**Finding the strain along [100] under uniaxial stress at which HfTeSe (P2/m) has a desired volume per atom**

The aim was to find the strain along [100] under uniaxial stress at which HfTeSe (P2/m) attained a volume per atom of 26.592 Å³ within 0.050 Å³. Calculations were performed with vdW-DF-cx in SIESTA. Only the settings -2.4, -1.2, 0, +1.2 and +2.4 % were available for the calculations.

At −1.2 %, the initial run resulted in 26.751 Å³. The value obtained so far was too high. Since stretching a crystal usually gives it more volume, the search moved to −2.4 %, which gave 26.498 Å³. The search ended without a match. The neighbouring settings −2.4 % and −1.2 % bracketed the target of 26.592 Å³, yet both results were outside the tolerance. −2.4 % came closest, at 26.498 Å³, and a straight line between the two results reached the target at roughly −2.0 %.